Finding the share of Ga replaced by In that gives GaSbTeSe2 (single layer) a desired band gap

To find out which share of Ga replaced by In gives GaSbTeSe2 (single layer) a band gap of 0.43 eV, within 0.03 eV, we carry out a series of r2SCAN+rVV10 calculations in VASP. These calculations start from structures previously relaxed with PBEsol. Calculations are available only at the following settings: 0, 33.3, 66.7 and 100 %.

The search opens with a run at 100 %, which gives 0.82 eV.

Starting at the limit of the range, the first run gave too high a value. The remaining settings all lie on one side of it. Of these, 66.7 % comes next. Its run gives 0.61 eV.

Following a straight line through the previous two results leads to about 38 %, so the next run is at 33.3 %. It gives 0.41 eV.

Since this agrees with 0.43 eV within the tolerance, the search is complete after three runs.